The question was at which strain along [110] under uniaxial stress the volume per atom of Zn2GaAgSe4 (I-42m) comes to 23.47 Å³, within 0.02 Å³. I answered it by calculations with r2SCAN+D4 in the unnamed plane-wave code. Only the settings -2.4, -1.2, 0, +1.2 and +2.4 % can be run, and no values in between.

The calculation at -2.4 %, the first of the series, gave 23.28 Å³.

It is known that stretching a crystal usually gives it more volume. As the value was too low, the next run used -1.2 %, and the result was 23.38 Å³.

A linear estimate based on the last two runs gives about -0.1 %, so I took the nearest available setting, 0 %. It gave 23.47 Å³.

With this result the target is met within the tolerance, after three runs.